### The Debye temperature of crystals that contain carbon and the search for a match

Can one of 11 crystals that contain carbon reach a Debye temperature of 707.97 K? A match within 10.00 K counts. We test candidates one after another with PBEsol, run in the unnamed code. For each candidate, the table shows its known mean atomic mass.

```
candidate   structure  mean atomic mass (u)
Nb2VCN2          I4mm                  46.1
Ta3SiC2      P6_3/mmc                  99.2
TaNb2CN2        P-6m2                  67.8
Si3Ge2PbC6       P31m                  42.4
Zr2HfC2N         P3m1                  66.5
NbVC2          P4/mmm                  42.0
Ta3VC4          Pm-3m                  80.2
TaNb2C3         P-3m1                  67.1
Nb2W2CN3         P3m1                  75.9
Nb2V2CN3         P3m1                  42.7
Ta2WMoC4         Amm2                  86.2
```

The choice follows a trend seen in earlier results for crystals that contain carbon. In these crystals, the Debye temperature mostly falls as the mean atomic mass rises. A higher mean atomic mass usually means a lower Debye temperature. The first candidate is Ta2WMoC4. Its Debye temperature comes out at 580.93 K. That falls short. Next is Zr2HfC2N, whose mean atomic mass is lower at 66.5 u. The calculation yields 651.36 K. Draw a straight line through the last two points. It reaches the target at a mean atomic mass of roughly 50.7 u. Nb2VCN2, at 46.1 u, is the closest match left. It gives 710.29 K. This is the crystal the search was looking for.